To find a crystal with a minimum direct gap of 0.60 eV (tolerance 0.10 eV) among 8 crystals of space group Pmn2_1, we calculated candidates individually with LDA in Quantum ESPRESSO.

Earlier calculations provide the volume per atom for every candidate, as given below.

| candidate | volume per atom (Å³) |
|---|---|
| Cd2SeS | 25.541 |
| GaHO2 | 7.569 |
| AlHO2 | 6.782 |
| InHO2 | 9.513 |
| GaInP2 | 22.000 |
| SiGeO4 | 8.423 |
| GaInN2 | 12.909 |
| Al2PN | 14.180 |

Guided by earlier results for crystals of space group Pmn2_1, candidates were chosen on the basis that a larger volume per atom mostly goes with a smaller minimum direct gap among them.

Starting with GaInP2, we obtain a minimum direct gap of 0.89 eV.

With the value above the target, we turned to Cd2SeS, whose volume per atom is larger at 25.541 Å³, giving 0.59 eV.

After two runs, Cd2SeS gives 0.59 eV, which meets the target of 0.60 eV.